We search 13 crystals that contain aluminium for a formation energy of -0.925 eV/atom, allowing 0.070 eV/atom. The candidates are calculated one after another with r2SCAN, using VASP. Earlier calculations give the mean nearest-neighbour distance of each candidate, as listed in the table below.

| candidate | mean nearest-neighbour distance (Å) |
|---|---|
| AlGa2BSb4 (Cm) | 2.4802 |
| Al3Ag (P6_3/mmc) | 2.6389 |
| Li2AlAg (Heusler) | 2.6987 |
| Sc5Al3N8 (P3m1) | 2.0427 |
| Al3GaCd2Se8 (C2) | 2.4378 |
| TaAlCo6 (P-6m2) | 2.4832 |
| Al5GaN6 (P4/mmm) | 2.0114 |
| TiAl (P3m1) | 2.7977 |
| Al4Sb3As (Amm2) | 2.5767 |
| Li2AlGaTe2Se2 (P1) | 2.5088 |
| AlPO4 (P2_1) | 1.5538 |
| ScAl4InN6 (C2/m) | 2.0343 |
| Al2GaIn4B3Sb10 (C2) | 2.4882 |

Earlier results for crystals that contain aluminium show that those with a larger mean nearest-neighbour distance mostly have a higher formation energy. This guides the choice.

The search starts with Li2AlAg, which gives -0.116 eV/atom. Since the value is too high, we choose Al3GaCd2Se8, whose mean nearest-neighbour distance is smaller, at 2.4378 Å. Its result is -0.916 eV/atom. This is the crystal we were looking for, so the search ends here.